We want to find the biaxial strain in the (0001) plane at which the volume per atom of Co3Ir (P-6m2) reaches 11.406 Å³, within 0.030 Å³. To answer this, we run calculations with PBEsol in GPAW 26.7.0. Our runs are limited to the settings -2, -1, 0, +1 and +2 %.

We begin with a run at 0 %, which gives 11.668 Å³. So far the result is too high. We know that stretching a crystal usually gives it more volume. This points to −2 %, which yields 11.342 Å³. The runs at −2 % and 0 % fall on opposite sides of the target. We try −1 % in between and get 11.506 Å³. The search ends here without a setting that works. Between −2 % and −1 % the result crosses 11.406 Å³, but both values fall outside the tolerance. Of the two, −2 % comes closest with 11.342 Å³. A straight line between them hits the target at roughly −1.6 %.